## A search over strain along [111] under uniaxial stress for a target density in AlRu (CsCl type)

Aim of this experiment: find the strain along [111] under uniaxial stress that brings the density of AlRu (CsCl type) to 8.125 g/cm³ (tolerance 0.009 g/cm³). Method: PBEsol, as implemented in VASP. Each run must use one of the settings -3, -2, -1 and 0 %. Other settings are not available.

The starting point is -3 %, with a result of 8.197 g/cm³.

Known from physics: stretching a crystal usually lowers its density. With the current value too high, the search moves to -2 % and obtains 8.152 g/cm³.

Drawing a straight line through the last two results, we expect the target near -1.4 %. The closest setting we can use is -1 %. It gives 8.109 g/cm³.

Result of the search: no setting found. Neighbouring settings -2 % and -1 % give values on either side of the target of 8.125 g/cm³, and both are outside the tolerance. Closest setting: -1 %, at 8.109 g/cm³. Linear estimate for the target: about -1.4 %.

The table below lists every run described above, in the order in which it was made.

| strain (%) | density (g/cm³) |
|---|---|
| -3 | 8.197 |
| -2 | 8.152 |
| -1 | 8.109 |